**Candidate crystals that contain niobium for a prescribed formation energy**

The search covers 11 crystals that contain niobium. The target is a formation energy of −0.6443 eV/atom with a tolerance of 0.1000 eV/atom, and each candidate is calculated singly with PBE in VASP.

For each candidate, earlier calculations provide the mean nearest-neighbour distance. They are summarised below.

| candidate | mean nearest-neighbour distance (Å) |
|---|---|
| CaSc2NbO6 (R32) | 2.000 |
| TaNb2WC4 (R3m) | 2.214 |
| NbBiO4 (Cmmm) | 2.052 |
| Hf3TaNb2C6 (P-3m1) | 2.265 |
| NbWMo2 (Cmmm) | 2.732 |
| NbSbSe4 (Cmmm) | 2.623 |
| NbAl2Ni (I-4m2) | 2.690 |
| NbWS4 (Cmmm) | 2.404 |
| Sc2TaNbO8 (Cmmm) | 2.009 |
| TaNb2N3 (Cm) | 2.230 |
| NbIn7 (Im-3m) | 3.167 |

Earlier results for crystals that contain niobium show that a larger mean nearest-neighbour distance mostly goes with a higher formation energy. This trend guides the choice of candidates.

The search starts with TaNb2N3, which gives −1.1695 eV/atom. The result is below the target. Moving to a larger mean nearest-neighbour distance leads to NbWS4, whose mean nearest-neighbour distance is 2.404 Å. The calculation gives −0.6278 eV/atom. This is the crystal that was looked for. No further candidate needs to be examined.